**Finding the pressure that gives VZn3 (Cu3Au type) a chosen lattice parameter a**

Using PBEsol in VASP 6.6.1, we look for the pressure that brings the lattice parameter a of VZn3 (Cu3Au type) to 3.70 Å, within 0.01 Å. We restrict the search to 0, 2, 4 and 8 GPa, since these are the only settings at which a run is possible.

At 0 GPa, our first run yields 3.77 Å. The last value is too high, and pressure usually shortens the lattice parameters. So we step to 2 GPa, where the calculation returns 3.75 Å. A linear estimate from the last two runs points to about 7.0 GPa. We run at 8 GPa, the closest setting we have, and get 3.70 Å. This is within the tolerance, so the search stops here.

The table below lists every run described above, in the order in which we made them.

```json
[
  {"pressure (GPa)": 0, "a (Å)": 3.77},
  {"pressure (GPa)": 2, "a (Å)": 3.75},
  {"pressure (GPa)": 8, "a (Å)": 3.70}
]
```